At what pressure does Mo2TeSe2S (P3m1) attain a mean nearest-neighbour distance of 2.5138 Å, to within 0.0010 Å? Calculations with PBE+D3(BJ) in the unnamed code are used to answer this. Within this study, a crystal can be evaluated at 0, 2, 4, 6 and 8 GPa only.

The first run, at 4 GPa, gives 2.5056 Å. The result up to this point is too low. Given that pressure usually brings the atoms closer together, the setting 0 GPa is examined next. It gives 2.5216 Å.

A linear estimate from the two latest runs gives approximately 2.0 GPa. The nearest available setting is 2 GPa, where the result is 2.5132 Å. The target of 2.5138 Å is thereby met within the tolerance, and the search stops here.